# Determination of the biaxial strain in the (100) plane at which Mg2Zn2SeS3 (Amm2) attains a prescribed mean nearest-neighbour distance

This problem asks for the biaxial strain in the (100) plane that brings the mean nearest-neighbour distance of Mg2Zn2SeS3 (Amm2) to 2.453 Å, within 0.002 Å. Each run is an optB88-vdW calculation in SIESTA. The settings for which runs can be made are limited to -2, -1, 0, +1 and +2 %. Values between or beyond these cannot be calculated.

At 0 %, the first calculation yields 2.431 Å. It is known that stretching a crystal usually moves its atoms apart. As the value so far is too low, the next setting lies on the side this indicates, and the run at +2 % gives 2.452 Å. This result is acceptable within the tolerance, which ends the search.